**Picking a crystal from the crystals that contain sulfur by its volume per atom**

Question for this entry: which of the 10 crystals that contain sulfur reaches a volume per atom of 28.8 Å³ (within 0.4 Å³)? Each candidate gets its own r2SCAN calculation in GPAW. The table below gives the mean atomic mass of each candidate, which I already had.

<table>
<tr><th>candidate</th><th>structure</th><th>mean atomic mass (u)</th></tr>
<tr><td>Zn2AlAgS4</td><td>I-42m</td><td>49.23</td></tr>
<tr><td>Li2S</td><td>P6_3/mmc</td><td>15.31</td></tr>
<tr><td>Ga2TeS2</td><td>I4_1md</td><td>66.23</td></tr>
<tr><td>Sn2TeS</td><td>P4/mmm</td><td>99.27</td></tr>
<tr><td>ZnIn2S4</td><td>I-4</td><td>60.47</td></tr>
<tr><td>MnCdS2</td><td>Cm</td><td>57.87</td></tr>
<tr><td>ScCuS2</td><td>I-42d</td><td>43.16</td></tr>
<tr><td>AlGaCu2Se2S2</td><td>C2</td><td>55.73</td></tr>
<tr><td>TaNbCS</td><td>Imm2</td><td>79.48</td></tr>
<tr><td>NaHS</td><td>P2_1/m</td><td>18.69</td></tr>
</table>

Previous results for crystals that contain sulfur link a higher mean atomic mass with a larger volume per atom in most cases, and I choose the next candidate with that in mind.

1. Starting with Li2S, I get a volume per atom of 15.8 Å³.
2. Below target. Next candidate: TaNbCS, mean atomic mass 79.48 u, which is higher. It gives 13.4 Å³.
3. With TaNbCS the result got further from the target, so the mean atomic mass alone does not decide it. To bring the value up I chose Sn2TeS, whose mean atomic mass of 99.27 u is higher. Its result is 28.6 Å³.

This is within tolerance, so the search ends here after three runs.